The aim is to find, among 9 crystals of space group P3m1, one with a minimum optical phonon frequency of 127 cm⁻¹, within 3 cm⁻¹. Candidates are calculated one by one with PET-OMat-S in UPET.

Candidates and their bulk modulus, from prior calculations:

<table>
<tr><th>candidate</th><th>bulk modulus (GPa)</th></tr>
<tr><td>Ti2MoCN2</td><td>268.4</td></tr>
<tr><td>LaZnAuBi2</td><td>41.1</td></tr>
<tr><td>Hf3Fe8W</td><td>123.1</td></tr>
<tr><td>TiMoGe</td><td>120.5</td></tr>
<tr><td>In3P2N</td><td>68.7</td></tr>
<tr><td>Zr3Al2W3C4</td><td>183.1</td></tr>
<tr><td>Ti2CrSiC4</td><td>169.4</td></tr>
<tr><td>HfWCN</td><td>299.3</td></tr>
<tr><td>ZrMo2CN2</td><td>275.7</td></tr>
</table>

In earlier results for crystals of space group P3m1, the minimum optical phonon frequency is mostly higher when the bulk modulus is higher. This is used to choose the next candidate. Run 1 is Hf3Fe8W. Its minimum optical phonon frequency is 60 cm⁻¹. Too low. The next choice is ZrMo2CN2, whose bulk modulus is higher at 275.7 GPa. It yields 82 cm⁻¹. The result falls short of the target. Next is a crystal with a higher bulk modulus, HfWCN (299.3 GPa), which gives 129 cm⁻¹. This is the crystal sought, and the search ends.